There are 10 crystals of space group Fddd to choose from, and the one wanted has a density of 5.456 g/cm³, to within 0.100 g/cm³. Its density is found by calculations with r2SCAN in VASP 6.6.1, done for one candidate after another.

The mean atomic mass of each candidate is already known and is listed in the table below.

\begin{tabular}{lr}
\hline
candidate & mean atomic mass (u) \\
\hline
K2TaAgS4 & 62 \\
Mo & 96 \\
K2VAgS4 & 46 \\
Rb2Pd3Te4 & 111 \\
RbC8 & 20 \\
Ag2SO4 & 45 \\
Cs2LiVS4 & 56 \\
Al2Ru & 52 \\
SnO2 & 50 \\
Rb2Pd3Se4 & 90 \\
\hline
\end{tabular}

Earlier results for crystals of space group Fddd show that those with a higher mean atomic mass mostly also have a higher density. This was used to guide the choice of candidates. Starting with K2VAgS4, the density comes out as 2.888 g/cm³. This is too low, so the next candidate has a higher mean atomic mass: Rb2Pd3Se4, with 90 u. It gives 5.424 g/cm³. This is within the tolerance of the target, so this crystal is the one that was looked for.